Screening crystals that contain tellurium for a given value of mean nearest-neighbour distance

One candidate at a time, PET-OMAD-S calculations in UPET 0.3.1 give the mean nearest-neighbour distance of 12 crystals that contain tellurium, with the aim of reaching 2.522 Å within 0.030 Å.

The following table lists the candidates and their mean atomic masses, which are already known.

```
candidate,mean atomic mass (u)
Zn4HgTeSe4 (Imm2),91
MgCd2Te3 (Imm2),105
Mg5TeSe4 (Imm2),57
GeSn2Te3Se (Cm),110
Pd4TeSe7 (P3m1),92
Zn5CdTeSe3S2 (Cm),72
Hg4Te2SeS (R3m),146
MgHgTeSe (P4/mmm),108
Zn3CdTe2SeS (Cm),84
WMoTeO9 (Amm2),46
AgBiTe2 (P4/mmm),143
SnBi2Te4 (Fmmm),150
```

Earlier results for crystals that contain tellurium show that those with a higher mean atomic mass mostly have a larger mean nearest-neighbour distance. This guides the choice of the next candidate.

The search starts with Hg4Te2SeS, which gives a mean nearest-neighbour distance of 2.669 Å. With the value too high, a candidate with a lower mean atomic mass follows. AgBiTe2, whose mean atomic mass is 143 u, gives 3.041 Å. Contrary to the rule of thumb, AgBiTe2 lies further from the target, which shows that the mean atomic mass alone does not decide the result. The search goes on. With the value too high, a candidate with a lower mean atomic mass follows. Zn4HgTeSe4, whose mean atomic mass is 91 u, gives 2.490 Å. A straight line through the last two results puts the target at a mean atomic mass of about 94 u. Of the candidates left, Pd4TeSe7 comes nearest (92 u), and it gives 2.526 Å. This matches the target of 2.522 Å, so the search stops with this crystal.